## Exercise: the pressure that gives In2Pt (antifluorite) a chosen mean nearest-neighbour distance

Problem: for In2Pt (antifluorite), which pressure brings the mean nearest-neighbour distance to 2.7339 Å within 0.0010 Å? Each trial is a PBEsol calculation in GPAW. The available settings are limited to 0, 1, 2, 3 and 4 GPa.

A first run at 2 GPa yields 2.7380 Å.
So far the result is too high, and pressure usually brings the atoms closer together. This points to 4 GPa, which gives 2.7235 Å.
The last two runs, joined by a straight line, meet the target at about 2.6 GPa. At 3 GPa, the nearest setting, the result is 2.7306 Å.
Between 2 GPa and 3 GPa the result passes 2.7339 Å, but no available setting lies within the tolerance. Best: 3 GPa, giving 2.7306 Å. A straight line through the two results gives about 2.6 GPa for 2.7339 Å.